Target formation energy among crystals of space group I-4m2 that contain sulfur

This section searches 11 crystals of space group I-4m2 that contain sulfur for a formation energy of −0.62 eV/atom ± 0.02 eV/atom. Calculations use LDA in CP2K, one candidate at a time. Table: mean nearest-neighbour distance per candidate, from earlier calculations.

| candidate | mean nearest-neighbour distance (Å) |
|---|---|
| YInMoSiS8 | 2.239 |
| Cd5Se2S3 | 2.545 |
| Hg3SeS2 | 2.547 |
| Ti3Si4SnS16 | 2.202 |
| GeSb2S4 | 2.657 |
| InGeSbS4 | 2.556 |
| YInMoGeS8 | 2.273 |
| Sc2GeS4 | 2.511 |
| Hg5Se2S3 | 2.560 |
| Hg5TeS4 | 2.560 |
| Cd3SeS2 | 2.533 |

The choice of the next candidate follows a trend seen in earlier results for crystals of space group I-4m2 that contain sulfur: a larger mean nearest-neighbour distance mostly comes with a higher formation energy.

The first candidate is Hg5Se2S3. Its formation energy is −0.24 eV/atom.

The value is too high. Sc2GeS4, whose mean nearest-neighbour distance is smaller at 2.511 Å, is calculated next and gives −1.56 eV/atom.

Linear estimate from the last two results: mean nearest-neighbour distance ≈ 2.546 Å. Nearest remaining candidate: Cd5Se2S3 (2.545 Å), result −0.61 eV/atom.

This is the crystal being searched for, and the search ends.